Here's the question. We have 8 crystals that contain indium. Which one has a minimum direct gap of 1.9 eV, within 0.2 eV? We calculate the minimum direct gap with TASK in GPAW, one candidate at a time. Before these runs, the structures had already been relaxed, using PBEsol.

Here's the mean atomic mass of each candidate. That part is known already.

```
candidate  structure  mean atomic mass (u)
GaInO3           R-3                 46.51
AlInP2          P3m1                 50.94
Ga3In2As5         C2                 81.34
InAgSe2        I-42d                 95.16
InF3            R-3c                 42.95
Cs2NaInF6      Fm-3m                 51.76
Al2InN3           Cc                 35.13
Al3InO6          R32                 29.18
```

Earlier results on crystals that contain indium tell us something. Mean atomic masses and minimum direct gaps mostly move in opposite directions there. A higher mean atomic mass points to a smaller minimum direct gap. That guides the search.

The first run is Cs2NaInF6, and it gives 8.3 eV.

The value is too high, so we move to a higher mean atomic mass. We take InAgSe2 (95.16 u) and get 1.0 eV.

That's below the target. We go for a lower mean atomic mass: Ga3In2As5, with 81.34 u. Result: 1.2 eV.

So the search ends without a match. From what we have seen, and from the rule we used, the right crystal would have its mean atomic mass between 51.76 u and 81.34 u. No remaining candidate has that. The closest was Ga3In2As5, with 1.2 eV.